### A crystal with a chosen band gap among films that contain cadmium

I ask which of 14 films that contain cadmium has a band gap of 0.53 eV, within 0.09 eV, and calculate the band gap for one candidate at a time with LDA in VASP 6.6.1. From earlier calculations, the candidates have the mean nearest-neighbour distances shown here.

```
candidate,crystal structure,film,mean nearest-neighbour distance (Å)
Ba2SrMg3Sc3Cd3(110),–,"8 Å, Ba at the surface",3.0287
Mg3Cd(111),Cu3Au type,7.5 Å,3.0560
Mg9CdHg2(111),–,"8 Å, Hg at the surface",3.0200
CdSb(010),Pbca,8.2 Å,2.7577
HgCdTe2(11-20),P3m1,9.1 Å,2.7394
ZnCd2Hg3Te6(010),Cm,13.5 Å,2.6915
Cd3NiO4(110),–,"14 Å, Ni at the surface",2.0361
Mg4CdO5(010),Immm,4.3 Å,2.1029
Cd2SeS(110),P4/mmm,8.2 Å,2.6745
Cd2TeS(11-20),P3m1,4.3 Å,2.5019
ZnCdSb3I(010),Cc,5.0 Å,2.6678
Zn4CdSe5(100),I-4m2,8.0 Å,2.3965
LaDyZnCd(110),F-43m,5.2 Å,2.9549
MgZn2CdO4(11-20),P3m1,4.9 Å,1.9114
```

Earlier results for films that contain cadmium show that those with a larger mean nearest-neighbour distance mostly have a smaller band gap, and I use this to guide the choice.

Mg9CdHg2(111) comes first and gives 0.00 eV.

To bring the value up I take CdSb(010), whose mean nearest-neighbour distance of 2.7577 Å is smaller. It yields 0.57 eV.

The search is complete after two runs, since this is the crystal sought.